Finding the shear strain between [001] and [110] that gives TaCo3 (Cu3Au type) the wanted mean nearest-neighbour distance

In this exercise, the shear strain between [001] and [110] is varied until the mean nearest-neighbour distance of TaCo3 (Cu3Au type) lies within 0.0010 Å of 2.5380 Å. The mean nearest-neighbour distance is calculated with r2SCAN in GPAW 26.7.0. The settings that can be run are 0, +0.75, +1.5 and +2.25 %, and nothing in between.

We start at 0 % and obtain 2.5518 Å. Since the starting setting was an extreme one and its result came out too high, the search can only move in one direction. Trying +0.75 % gives 2.5450 Å. Next, a linear estimate from the last two runs gives about +1.52 %, so the run is made at +1.5 %. It gives 2.5383 Å. The target of 2.5380 Å is now met within the tolerance, and the search is complete.